For Ni3PdPt4Si8 (Pm), the biaxial strain in the (001) plane is sought at which the volume per atom equals 13.32 Å³ to within 0.01 Å³. The calculations employ LDA and were run in VASP 6.6.1. It should be noted that results can be obtained only at -2.4, -1.6, -0.8 and 0 %.

The initial run was made at -2.4 % and produced 13.23 Å³. It is established that stretching a crystal usually gives it more volume. Given that the value so far is too low, the next setting to examine is -1.6 %, and its result is 13.32 Å³. The result is within the tolerance, so no further runs are required.